Using SevenNet-l3i5 in SevenNet, we compute the longitudinal speed of sound of 13 crystals of space group C2/m that contain oxygen one by one until a candidate reaches 5.61 km/s within 0.10 km/s. For every candidate, the mean atomic mass is already known and appears in the table below.

```
candidate    mean atomic mass (u)
NaZr2BiO6                      51
Zn2Si2GeO8                     30
ZnSiO3                         28
Li2Al3CuO6                     21
Mg2TiGeO6                      27
LaScAu2O4                      80
Hf2In2O7                       64
Mg5ZnSi2O10                    22
Li2Al3AgO6                     25
ScInCu2O4                      44
Al4CdSnO8                      33
La4B2O5                        60
Li2Al3AuO6                     32
```

The choice of candidates follows a trend seen in earlier results for crystals of space group C2/m that contain oxygen. In these, a higher mean atomic mass usually comes with a lower longitudinal speed of sound.

Our first calculation, for ZnSiO3, gives 7.25 km/s.

A higher mean atomic mass should lower the result, so we calculate NaZr2BiO6, with 51 u, and find 3.99 km/s.

From a straight line through the two most recent results, the target corresponds to a mean atomic mass of about 40 u. The closest remaining crystal is ScInCu2O4 (44 u), with a result of 5.69 km/s.

The crystal thus meets the target of 5.61 km/s, and no further candidate is needed.